**Determination of the biaxial strain in the (10-10) plane at which MgZn2O3 (P3m1) attains a specified in-plane stress**

Calculations with PBEsol in VASP 6.6.1 are used to establish the biaxial strain in the (10-10) plane that gives MgZn2O3 (P3m1) an in-plane stress of −2.8 GPa, to within 0.5 GPa. No settings other than -3, -1.5, +1.5 and +3 % are available for runs.

A first calculation is made at +3 %, with the result 5.4 GPa. So far the value is too high. It is known that more stretching needs more tensile stress, and the search is therefore moved to +1.5 %, where 2.7 GPa results. The last two runs, joined by a straight line, put the target at roughly −1.6 %. The run is made at −1.5 %, the nearest available setting, and gives −2.6 GPa. With this result inside the tolerance, the search is complete after three runs.

In the table below, each run is given in the order in which it was performed.

| strain (%) | in-plane stress (GPa) |
|---|---|
| 3 | 5.4 |
| 1.5 | 2.7 |
| −1.5 | −2.6 |